We're looking among 11 crystals that contain nitrogen for one with an effective hole mass of 0.855 mₑ, give or take 0.050 mₑ. Each candidate is calculated with r2SCAN in VASP, one after the other. So before starting, here is the band gap of each candidate, as found in earlier calculations.

| candidate | band gap (eV) |
|---|---|
| YGa2N3 (P2_1/m) | 1.53 |
| Ba3Si6N2O12 (P-3) | 5.33 |
| Sc2Ga3InN6 (P-3m1) | 1.91 |
| Sc3BN4 (P2_1/m) | 0.90 |
| Y2Sc5AlN8 (C222) | 0.58 |
| ZrSi3GeSnN8 (R3m) | 1.41 |
| ZnPCN (Fdd2) | 2.00 |
| GaInN2 (R3m) | 0.52 |
| Hf3Ge3N8 (C2) | 2.22 |
| Sc6AlGa2InN10 (Amm2) | 0.74 |
| In3BN4 (Pm) | 0.46 |

We can lean on what is known for crystals that contain nitrogen. There, those with a larger band gap have mostly shown a larger effective hole mass, and this guides the choice.

So we try In3BN4 first, and the effective hole mass is 0.172 mₑ. Since that's too low, we look for a larger band gap. For ZnPCN the band gap is 2.00 eV, and the result is 1.500 mₑ. If we draw a straight line through the last two points, the target sits at a band gap near 1.25 eV. The closest remaining candidate is ZrSi3GeSnN8, at 1.41 eV, which gives 0.507 mₑ. A linear estimate from the last two results points to a band gap of roughly 1.62 eV. So we take YGa2N3, whose band gap is 1.53 eV, and get 0.845 mₑ. This is close enough to the target of 0.855 mₑ, so the search can stop with this crystal.